At which biaxial strain in the (001) plane does the density of SnS (rock salt) come to 4.938 g/cm³, within 0.010 g/cm³? SevenNet-l3i5 calculations in SevenNet were used to find out. Only the settings -1, 0, +1 and +2 % were available for runs.

The first run, at 0 %, gave 5.016 g/cm³.

Because stretching a crystal usually lowers its density, and because the value so far was too high, the search continued with +1 %. This run gave 4.936 g/cm³. The result met the target of 4.938 g/cm³ within the tolerance, so no further runs were made.